Using CP2K with PBE+D3(BJ), I searched for the biaxial strain in the (001) plane at which the minimum direct gap of SiGe3O8 (Immm) comes to 1.365 eV, within 0.080 eV. For this check, the available settings are -3, -1.5, 0, +1.5 and +3 %, so the answer has to come from one of those.

Run 1 at 0 % comes out at 1.767 eV.

Above target. To see which way to go, the next run is at −3 %, with 2.558 eV.

A straight line through the last two runs reaches the target at about +1.5 %. The nearest available setting is +1.5 %, which gives 1.382 eV.

That is within the tolerance, so the search stops here.